## Finding the pressure that gives TiNbCu3 (I4mm) a chosen volume per atom

The goal here is to find the pressure at which TiNbCu3 (I4mm) has a volume per atom of 13.641 Å³, within 0.020 Å³. We answer this with PBEsol, using VASP. The runs can only be made at the following settings: 0, 1.5, 3 and 4.5 GPa.

We start at 4.5 GPa. This gives 13.311 Å³. At this point the value is too low. It is known that pressure lowers the volume per atom, so the search moves to 1.5 GPa. The result there is 13.533 Å³. A straight line through the last two runs reaches the target at about 0.0 GPa. The nearest available setting is 0 GPa, which gives 13.652 Å³. With this result close enough to 13.641 Å³, the search ends after three runs.